The aim of this part of the work was to locate the share of Mg replaced by Bi for which the distance to the site's neighbours of MgO (rock salt) equals 2.100 Å within a tolerance of 0.010 Å. The calculations were carried out with PBEsol in VASP. Since runs are possible only at 0, 3.7, 6.25 and 12.5 %, the answer is restricted to these values.

An initial calculation at 6.25 % yields 2.340 Å. Being too high, this result called for a second run to establish the direction of change. At 3.7 %, we obtain 2.321 Å. Because the value moved towards the target but fell short, we went on to 0 %, where the calculation yields 2.105 Å. The result is thus within the tolerance, and the search concluded after three runs in total.